Objective: find the biaxial strain in the (110) plane at which the in-plane stress of GaAs (zinc blende) reaches 1.49 GPa within 0.30 GPa. Each run is a Tersoff calculation in LAMMPS 22 Jul 2025. Runs are available only at the following settings: -2, -1, +1 and +2 %.

The first run is made at -1 % and gives -1.35 GPa. As more stretching needs more tensile stress, a value that is too low indicates on which side to continue. The next run uses +1 % and yields 1.36 GPa. The tolerance is met. No further runs are made.